The question addressed here is which of 9 crystals of space group Imm2 has a density of 7.99 g/cm³, within 0.10 g/cm³. The density is calculated with rev-vdW-DF2 in VASP 6.6.1, one candidate at a time.

For all candidates, the mean atomic mass is available beforehand. The values are as follows.

```
candidate   mean atomic mass (u)
GeSn3C2                     75.5
WMo3Te8                    124.4
AlB3SbN3                    27.9
Re2Te3Se                   139.0
W2SeS3                      90.5
VMo3Se8                     80.9
TaMo3Te8                   124.1
Ge3PbSe2S2                  80.9
Si4Ge2PbC3                  50.1
```

The choice is guided by earlier results for crystals of space group Imm2, in which those with a higher mean atomic mass mostly also have a higher density.

Starting with VMo3Se8, the calculation gives a density of 6.62 g/cm³.

As the value falls short of the target, the next candidate is chosen with a higher mean atomic mass. This is TaMo3Te8 (124.1 u), which yields 8.07 g/cm³.

TaMo3Te8 meets the target with 8.07 g/cm³, after two runs.